Here, 10 crystals of space group P6_3/mmc are candidates for a maximum zone-centre phonon frequency without LO shift of 381.9 cm⁻¹, with a tolerance of 20.0 cm⁻¹. Their maximum zone-centre phonon frequencies without LO shift are calculated singly with LDA, run in GPAW 26.7.0, until one fits.

The table below gives the known mean atomic mass of every candidate.

```
candidate  mean atomic mass (u)
Si                           28
KNbO2                        41
Al                           27
WSe2                        114
TaGe                        127
GaS                          51
Ge                           73
ScInSe3                      79
SrAgP                        75
SiC                          20
```

Earlier results for crystals of space group P6_3/mmc show that those with a higher mean atomic mass mostly have a lower maximum zone-centre phonon frequency without LO shift, and this guides the choice among the candidates.

Calculated first, WSe2 has a maximum zone-centre phonon frequency without LO shift of 310.5 cm⁻¹.

Since the value is too low, the next candidate should have a lower mean atomic mass. SrAgP, with 75 u, gives 261.7 cm⁻¹.

With SrAgP, the value moved in the wrong direction, a reminder that the mean atomic mass is only a rough guide. The search proceeds. Since the value is too low, the next candidate should have a lower mean atomic mass. KNbO2, with 41 u, gives 679.3 cm⁻¹.

A linear estimate from the last two results gives a mean atomic mass of about 65 u. Ge is nearest among those left. Its mean atomic mass is 73 u, and it gives 295.6 cm⁻¹.

With the value below the target, GaS is chosen for its lower mean atomic mass of 51 u. Its result is 375.5 cm⁻¹.

With this value close to 381.9 cm⁻¹, the search has found its crystal after five runs.